**TiPt3 (P6_3/mmc): setting the density by varying the pressure**

A density of 17.83 g/cm³, within 0.02 g/cm³, is targeted for TiPt3 (P6_3/mmc) by varying the pressure. All runs were made in the unnamed plane-wave code with PBEsol. It should be kept in mind that calculations are possible at -2, -1, 0, 0.3, 0.7, 1.5, 3, 5, 7.5 and 10 GPa and at no other settings.

The first run, at 0 GPa, gives 17.73 g/cm³. The value so far is too low. Since pressure raises the density, the next run uses 1.5 GPa, which gives 17.83 g/cm³. The result is close enough to the target of 17.83 g/cm³, and two runs were needed in total.